**Search over pressure for a target Young's modulus of BN (wurtzite)**

Using PBEsol in VASP, I searched for the pressure at which BN (wurtzite) has a Young's modulus of 915.49 GPa, within 4.00 GPa. My runs can be set up at 0, 4, 8 and 16 GPa and nowhere else.

A first calculation at 0 GPa gives 874.97 GPa. My first run used a setting at one end of the range, and its value came out too low. That leaves only the settings on one side, so I ran 8 GPa next. It gives 913.30 GPa. With this result the search is finished, after two runs in total.